Here we look for a crystal among 11 crystals of space group I-42m that contain oxygen with a longitudinal speed of sound of 5.9 km/s, within 0.1 km/s, calculating the longitudinal speed of sound with MACE-MPA-0 in MACE candidate by candidate. From earlier calculations, the candidates have the following values of volume per atom.

```
candidate   volume per atom (Å³)
ZnBe3O4                      8.2
Ba6SiGeO10                  17.9
Be3CdO4                      9.0
Cs3NbO8                     20.0
Pd4SeO3                     14.9
CaZn3O4                     13.6
Zn3CdO4                     13.4
Ba6AlGaO10                  17.9
Zr2GeSnO8                   11.3
Be3HgO4                      9.2
Zn2AgBO4                    10.9
```

In earlier results for crystals of space group I-42m that contain oxygen, the ones with a larger volume per atom mostly had a lower longitudinal speed of sound. This serves as a guide for the search.

Starting with Zn3CdO4, the calculation gives 5.3 km/s. Too low. Moving to a smaller volume per atom, the next choice is Zn2AgBO4 (10.9 Å³), which yields 5.9 km/s. The result falls within the tolerance, so this crystal is the answer and no more candidates need checking.